Target effective electron mass among crystals of space group P3m1

This page records a search among 9 crystals of space group P3m1 for an effective electron mass of 0.65 mₑ, within 0.01 mₑ. Each candidate is calculated in turn with PBEsol in GPAW 26.7.0.

Values of band gap, known for each candidate from previous calculations, are summarised in the following table.

```
candidate      band gap (eV)
CsRbSnF6                 5.6
NaLi5P2                  0.8
CdPbTe2                  0.7
MgZnGe2O4                0.7
NaAg2IBr2                1.2
LiInS2                   0.6
Lu2AsN                   0.8
MgCd4Hg3Se4S4            0.3
MgPbTeSe                 0.9
```

Earlier results for crystals of space group P3m1 show that those with a larger band gap mostly have a larger effective electron mass. This was used to guide the choice of candidates.

First, LiInS2 is tried, giving 0.17 mₑ.

Since the value is too low, a larger band gap is looked for. CsRbSnF6 (5.6 eV) is chosen and gives 0.65 mₑ.

The target of 0.65 mₑ is met within the tolerance, so this crystal is the one that was looked for.